Using VASP with PBEsol, we search for the biaxial strain in its plane giving GaInS2 (single layer) a minimum direct gap of 2.16 eV, within 0.04 eV. The available settings are -3, -1.5, 0, +1.5 and +3 %, and runs are limited to these.

Starting at -1.5 %, the calculation yields 2.27 eV. This lies above the target. A second run at +1.5 % sets the direction and gives 1.85 eV. The results at -1.5 % and +1.5 % enclose the target, so 0 % comes next and yields 2.16 eV. That is close enough to the target of 2.16 eV, and the search stops here.